A series of PBE calculations with SIESTA was used to identify the strain along [111] under uniaxial stress at which the volume per atom of BaZrO3 (cubic perovskite) comes to 15.209 Å³, within 0.007 Å³. Calculations are available only at the following settings: -1, -0.5, 0, +0.5 and +1 %.

The first setting, -1 %, gives a value of 15.063 Å³. It is known that stretching a crystal usually gives it more volume. As the value so far was too low, the search moved to 0 %, where the result was 15.135 Å³. Drawing a straight line through the two most recent runs gives an estimate of about +1.03 %. The nearest setting available is +1 %, which yields 15.208 Å³. This lies within the tolerance of the target value, and the search therefore stops here.

The following table gathers the runs described above, arranged in the order in which they were made.

```json
[
  {"strain (%)": -1, "volume per atom (Å³)": 15.063},
  {"strain (%)": 0, "volume per atom (Å³)": 15.135},
  {"strain (%)": 1, "volume per atom (Å³)": 15.208}
]
```